The biaxial strain in the (001) plane at which ZnAl2SnN4 (Pm) reaches a set minimum direct gap

The task is to find the biaxial strain in the (001) plane at which the minimum direct gap of ZnAl2SnN4 (Pm) reaches 1.08 eV, within 0.01 eV. Calculations with LDA in SIESTA answer this. Calculations are available only at -1, 0, +1 and +2 %.

At 0 %, the first run gives 1.03 eV. This is below the target. A second point is needed to see the trend. At +1 % the value is 0.98 eV.

A linear estimate from the last two runs puts the target near −1.0 %. The closest setting that can be used is −1 %. The run there gives 1.07 eV. The result matches the target of 1.08 eV within the tolerance. No further run is needed.

The runs described above are listed below in the order in which they were made.

| strain (%) | minimum direct gap (eV) |
|---|---|
| 0 | 1.03 |
| 1 | 0.98 |
| −1 | 1.07 |